# Pressure as a control on the density of Cu2O (Pn-3m)

Which pressure gives Cu2O (Pn-3m) a density of 6.36 g/cm³, within 0.02 g/cm³? We answer this with r2SCAN calculations in the unnamed code. Here the calculation accepts only a few settings, namely -2, 0, 0.9, 1.8, 2.1, 4.2, 4.5, 9, 15, 18, 22.5, 30, 45 and 60 GPa.

The first run, at 0 GPa, gives 6.21 g/cm³. The last value is too low, and pressure raises the density. So we step to 1.8 GPa, where the calculation returns 6.29 g/cm³. If we draw a straight line through the last two results, it hits the target near 3.38 GPa. At 4.2 GPa, the nearest setting, we obtain 6.40 g/cm³. Between 1.8 GPa and 4.2 GPa the value crosses the target, so 2.1 GPa comes next. It yields 6.31 g/cm³. We find no setting within the tolerance. The results for 2.1 GPa and 4.2 GPa enclose the target, 6.36 g/cm³, and 4.2 GPa lies closest at 6.40 g/cm³. Drawing a straight line between the two, we estimate the target at about 3.27 GPa.

For reference, the table sets out all the runs so far, from first to last.

\begin{tabular}{lr}
\hline
pressure (GPa) & density (g/cm³) \\
\hline
0 & 6.21 \\
1.8 & 6.29 \\
4.2 & 6.40 \\
2.1 & 6.31 \\
\hline
\end{tabular}